## Tuning the mean nearest-neighbour distance of CaCu2S2 (P-3m1) by thickness of a film with (11-20) faces

We seek the thickness of a film with (11-20) faces that brings the mean nearest-neighbour distance of CaCu2S2 (P-3m1) to 2.347 Å, within 0.004 Å, using PBEsol calculations in the unnamed code. The admissible settings are 3.8, 7.7, 11.5 and 15.4 Å, and no others.

First run, at 3.8 Å: 2.311 Å.

The starting setting was at one end of the range, and it fell short. Hence only settings on the opposite side are left, and 11.5 Å is tried next, giving 2.368 Å.

The results at 3.8 Å and 11.5 Å lie on either side of the target. At 7.7 Å, between the two: 2.345 Å.

The target is 2.347 Å, and this result is within the tolerance. Total: three runs.